## The number of layers at which SnO (Pmn2_1) reaches the wanted electron affinity

The question was at which number of layers the electron affinity of SnO (Pmn2_1) reaches 3.37 eV, to within 0.02 eV. I've tried to answer it with rVV10 calculations in Quantum ESPRESSO 7.5. The calculations can only be run at 1, 2, 3 and 4 layers.

A first calculation at 4 layers came out at 3.45 eV. The first run used a setting at one end of the range, and its result was too high. That leaves only the settings on one side, so I tried 3 layers next, which gave 3.36 eV. That falls within the tolerance, so no further runs were needed.